Among 14 crystals that contain copper, one with a density of 4.556 g/cm³, within 0.200 g/cm³, was searched for by calculating candidates one by one with r2SCAN in the unnamed code.

Known values of the mean atomic mass for all candidates are given in the following table.

```json
[
  {"candidate": "TiAlCu", "structure": "I4mm", "mean atomic mass (u)": 46.13},
  {"candidate": "BaCu2PbTe4", "structure": "Imma", "mean atomic mass (u)": 122.75},
  {"candidate": "Mg4CuO5", "structure": "I4/m", "mean atomic mass (u)": 24.08},
  {"candidate": "In2Cu2SeS3", "structure": "C2", "mean atomic mass (u)": 66.49},
  {"candidate": "Ga2CuIr", "structure": "P4/mmm", "mean atomic mass (u)": 98.80},
  {"candidate": "Al3CoNiCu", "structure": "Amm2", "mean atomic mass (u)": 43.69},
  {"candidate": "Y2InCu3O6", "structure": "C2/m", "mean atomic mass (u)": 48.27},
  {"candidate": "Sc3CuO", "structure": "Pm-3m", "mean atomic mass (u)": 42.88},
  {"candidate": "InCuSn", "structure": "Amm2", "mean atomic mass (u)": 99.03},
  {"candidate": "MnCu2SiS4", "structure": "Pmn2_1", "mean atomic mass (u)": 42.29},
  {"candidate": "CuAgSn", "structure": "R3m", "mean atomic mass (u)": 96.71},
  {"candidate": "AlCu2", "structure": "P4/nmm", "mean atomic mass (u)": 51.36},
  {"candidate": "Cu4BrCl3", "structure": "P-43m", "mean atomic mass (u)": 55.05},
  {"candidate": "AlCuTe2", "structure": "I-42d", "mean atomic mass (u)": 86.43}
]
```

For crystals that contain copper, earlier results indicate that the density is mostly higher where the mean atomic mass is higher. This served as a guide in the search.

With Ga2CuIr as the first candidate, the density is 12.116 g/cm³. Next, MnCu2SiS4 was chosen for its lower mean atomic mass of 42.29 u, since the previous value was too high. It yields 3.817 g/cm³. From the last two results, a straight line meets the target at a mean atomic mass of roughly 47.32 u. Among those left, Y2InCu3O6 is nearest with 48.27 u, and its result is 5.413 g/cm³. Assuming a linear relation between the last two points, the target corresponds to a mean atomic mass of roughly 45.06 u. Among the candidates left, TiAlCu is closest at 46.13 u, and it yields 5.367 g/cm³. Being too high, the value calls for a lower mean atomic mass. For Sc3CuO, with 42.88 u, the result is 4.411 g/cm³. No other candidates were needed, because this crystal meets the target of 4.556 g/cm³ within the tolerance.